Searching crystals that contain phosphorus for a given cohesive energy

The goal: among 10 crystals that contain phosphorus, find a cohesive energy of 3.7 eV/atom. Within 0.1 eV/atom is fine. The cohesive energy comes from RPA@HF, run in VASP, candidate by candidate. We didn't relax the structures in this step. They'd been relaxed with r2SCAN before. For each candidate we already know the mean atomic mass. Here it is:

```
candidate          mean atomic mass (u)
AlInBP3 (Cm)                       40.9
InPSe2S2 (C2)                      61.3
NaPN2 (I-42d)                      20.5
Al2In2As3P (Amm2)                  67.4
CuPN2 (I-42d)                      30.6
Ag3P (R-3m)                        88.6
Al3InP4 (Amm2)                     40.0
GaP (wurtzite)                     50.3
AlP (P4_2/mnm)                     29.0
B2AsP (Cm)                         31.9
```

Earlier results for crystals that contain phosphorus show a pattern. Those with a higher mean atomic mass mostly have a lower cohesive energy. We use that to pick the next candidate.

Start with B2AsP. It comes out at 4.6 eV/atom. That's above the target. We go for a higher mean atomic mass: InPSe2S2, with 61.3 u. Result: 2.9 eV/atom. From the last two points, a straight line gives a mean atomic mass of roughly 47.5 u. GaP is closest among the rest, at 50.3 u. We get 3.4 eV/atom. The straight line through the last two results hits the target near 43.7 u in mean atomic mass. Of the crystals left, AlInBP3 is nearest, with 40.9 u. It comes out at 3.7 eV/atom. 3.7 eV/atom for AlInBP3. That's close enough to 3.7 eV/atom, and we stop after four runs.